### Searching crystals of space group I-4m2 for a chosen elastic constant C13

Our target is an elastic constant C13 of 146.67 GPa, with a tolerance of 4.00 GPa, somewhere among 12 crystals of space group I-4m2. We calculate the candidates one by one with PET-OMAD-S in UPET.

We start from the volume per atom of the candidates, taken from earlier calculations and collected in the table below.

```
candidate   volume per atom (Å³)
ZrTa3Si4C8                12.420
Mg4CdS5                   22.962
Al2GaSb2As                26.742
AlGa2In2P5                22.214
La3Si2N3O4                11.853
Al3Sb2P                   25.899
Zn4BeS5                   18.146
VWC                       11.634
MgHg2SeS2                 25.378
SrCuAgGe2                 19.478
Al2InAs2N                 19.113
KNaPdH4                   15.701
```

Among crystals of space group I-4m2, a larger volume per atom has mostly gone with a lower elastic constant C13 in earlier results, and the search uses this to choose the next candidate.

We start with KNaPdH4, which gives 8.44 GPa. That is too low, so the next candidate has a smaller volume per atom: VWC, with 11.634 Å³. It gives 175.24 GPa. The linear estimate from the last two results is a volume per atom of about 12.331 Å³. We take ZrTa3Si4C8, the nearest candidate left with 12.420 Å³, and obtain 148.38 GPa. That settles it after three runs: this crystal is the one we were looking for.